The aim is to identify, among 10 crystals that contain aluminium, one with a volume per atom of 22.37 Å³ within 0.50 Å³. The candidates are calculated one after the other with PET-OMat-S in UPET.

The table below lists the known mean atomic mass of each candidate.

| candidate | mean atomic mass (u) |
|---|---|
| Ti4AlGaC2 (P-6m2) | 39 |
| AlGa3As2P2 (Fmm2) | 56 |
| Al6Co2Cu3Rh (Cmmm) | 48 |
| Al3Sb3As5P (P3m1) | 71 |
| AlGa2SbN2 (P3m1) | 53 |
| Al2GaInO6 (R3) | 33 |
| Al6BiSbAs4 (C222) | 66 |
| Al6SbP5 (P3m1) | 37 |
| ScAl8Co4 (I4/mmm) | 38 |
| TiTa2Al9 (Fmmm) | 54 |

Among crystals that contain aluminium, earlier results indicate that the volume per atom is mostly larger where the mean atomic mass is higher. The candidates are selected with this in mind.

The calculation is first performed for AlGa2SbN2, yielding a volume per atom of 17.97 Å³. The value is too low. The next candidate is therefore Al6BiSbAs4, whose mean atomic mass is higher, at 66 u, and for which 26.09 Å³ is obtained. If the last two results are joined by a straight line, the target corresponds to a mean atomic mass of about 60 u. Among the remaining crystals, AlGa3As2P2, at 56 u, lies nearest. It yields 22.24 Å³. The result lies within the tolerance of the target, so this is the crystal that was looked for, and the search is concluded after three runs.